**A crystal with the wanted band gap among crystals that contain yttrium**

We look for a crystal among 15 crystals that contain yttrium with a band gap of 1.7 eV, to within 0.1 eV. Each run covers one candidate, with WC in GPAW. The table lists the volume per atom of each candidate as obtained in earlier calculations.

| candidate | volume per atom (Å³) |
|---|---|
| Y2GaInN4 (P-42m) | 15.6 |
| YSc2N3 (Immm) | 12.2 |
| YHg (R-3m) | 26.9 |
| YGa2InO6 (R3) | 11.6 |
| YZn (CsCl type) | 21.8 |
| YPt2 (cubic Laves) | 18.4 |
| YAlGa2N4 (P-42m) | 12.8 |
| YNiBi (half-Heusler) | 21.8 |
| YPbBi2 (P4/mmm) | 28.7 |
| YSe (rock salt) | 23.1 |
| LaYGa2O6 (R32) | 11.5 |
| Y2AlInN4 (Pmm2) | 12.5 |
| YMg (CsCl type) | 26.5 |
| LaYAl2O6 (P4/mmm) | 10.4 |
| YInN2 (R-3m) | 13.3 |

In earlier results for crystals that contain yttrium, the band gap is mostly smaller where the volume per atom is larger. This is used to pick candidates. Starting with YPt2, we obtain a band gap of 0.0 eV. Below target. The next candidate, LaYAl2O6, has a smaller volume per atom of 10.4 Å³ and gives 3.1 eV. A straight line through the last two results puts the target at a volume per atom of about 14.0 Å³. Of the remaining candidates, YInN2 comes nearest (13.3 Å³) and gives 1.7 eV. That matches the target of 1.7 eV, so this crystal is the one sought. The search ends after three runs.